**Worked example: finding the share of Te replaced by Se at which MgGa2Te4 (I-4) reaches a chosen lattice parameter c**

Let us find the share of Te replaced by Se at which MgGa2Te4 (I-4) reaches a lattice parameter c of 11.736 Å, to within 0.050 Å. We try settings one at a time, calculating each with the unnamed plane-wave code at the PBEsol level. For this exercise, a calculation can be done at 0, 25, 50, 75 and 100 %, but not in between or beyond these values.

At 25 %, the first calculation gives 11.454 Å. The value is below the target, but a single run does not show the direction. A second run at 0 % gives 11.751 Å. The result falls within the tolerance, so the search is finished after two runs. Interpolated between the calculated points, the exact value of 11.736 Å falls near 1.3 %.